The task is to determine the biaxial strain in the (001) plane that brings the strain normal to the plane of FePtGe2 (P2_1) to 1.525 % within 0.400 %. All runs use PET-OMat-S in UPET 0.3.1. The accessible settings are limited to -2.4, -1.2, +1.2 and +2.4 %.

Starting at −2.4 %, the calculation gives 3.666 %.

The current value is too high. Since a crystal that is stretched in a plane usually gets thinner across it, the next run uses −1.2 %. It gives 1.799 %.

This satisfies the tolerance, so no further runs are needed. Total: two runs.